Search over shear strain between [0001] and [1-100] for a wanted minimum direct gap of Al2AsP (R3m)

The minimum direct gap of Al2AsP (R3m) is to reach 2.131 eV within 0.010 eV. The shear strain between [0001] and [1-100] needed is found by calculations with PBEsol in GPAW 26.7.0 with local orbitals. Runs are possible only at 0, +1.2, +2.4 and +3.6 %.

The first run, at 0 %, gives 2.164 eV. With the value from the extreme setting too high, the search moves inward to +2.4 %, which gives 2.037 eV. The runs at 0 % and +2.4 % bracket the target. Next, +1.2 % between them, giving 2.126 eV. The search is complete after three runs, as this result lies within tolerance. Interpolating between runs gives about +1.04 % for exactly 2.131 eV.